The search covered 13 crystals of space group Pmm2 that contain tellurium, and the aim was a Debye temperature of 161.8 K, within 5.0 K. The Debye temperature was obtained for each candidate in turn with PBEsol in VASP 6.6.1. The table below lists the mean nearest-neighbour distance of the candidates, taken from earlier calculations.

| candidate | mean nearest-neighbour distance (Å) |
|---|---|
| ScCuTeS | 2.438 |
| Zn4TeSeS2 | 2.403 |
| ScAuTeS | 2.541 |
| Mg3CdTe2SeS | 2.583 |
| Hg4TeSe3 | 2.681 |
| Mg2ZnHgTe3S | 2.583 |
| AlGaTeS2 | 2.341 |
| Mg2Cd4Te5Se | 2.760 |
| Zn3CdTe3Se | 2.562 |
| ScAgTeS | 2.549 |
| MgZnHg2Te4 | 2.745 |
| MgZn5Te6 | 2.640 |
| Cd4TeSeS2 | 2.589 |

The selection was guided by earlier results for crystals of space group Pmm2 that contain tellurium, in which the Debye temperature was mostly lower where the mean nearest-neighbour distance was larger.

The search began with Mg2ZnHgTe3S, which gave 186.9 K. Too high a value led to MgZn5Te6, whose mean nearest-neighbour distance of 2.640 Å was larger. The calculation gave 214.3 K. Contrary to the rule of thumb, MgZn5Te6 gave a value further from the target. The mean nearest-neighbour distance was thus not the only factor, and the search continued. As the value was above the target, MgZnHg2Te4 was calculated next, having a larger mean nearest-neighbour distance, 2.745 Å. It gave 160.7 K. This crystal matched the target, and the search was complete after three runs.